We seek, among 11 crystals that contain germanium, a crystal whose volume per atom equals 15.8 Å³ to within 0.9 Å³. Each candidate is computed in turn with PET-MAD-S 1.6 in UPET.

Known values of mean atomic mass for all candidates are given in the following table.

| candidate | structure | mean atomic mass (u) |
|---|---|---|
| TaNb2GeO8 | Pmm2 | 47.3 |
| Ba2PtGe3 | P6/mmm | 114.6 |
| WGe4PbO8 | P2/m | 57.8 |
| LiGe2N3 | Cmc2_1 | 32.4 |
| Ge3Sn3N8 | Pm | 49.0 |
| Ge2Pb9C | P3m1 | 168.5 |
| Ni2SiGe | P2_1/m | 54.5 |
| GePb2C | R3m | 124.8 |
| V3GeN | Cmcm | 47.9 |
| Si7Ge | Pm | 33.7 |
| Si2Ge3Pb | C222_1 | 80.2 |

Among crystals that contain germanium, a higher mean atomic mass has mostly gone with a larger volume per atom in earlier results. The choice of candidates follows this trend. We begin with GePb2C, obtaining 25.3 Å³. Next is Si2Ge3Pb, whose mean atomic mass of 80.2 u is lower. Its result is 24.4 Å³. Since the value is too high, TaNb2GeO8 is tried next, having a lower mean atomic mass of 47.3 u. It yields 10.8 Å³. A straight line through the last two results puts the target at a mean atomic mass of about 59.4 u. Closest among those left is WGe4PbO8 (57.8 u), which gives 16.0 Å³. Matching the target of 15.8 Å³, this crystal is the one sought, found after four runs.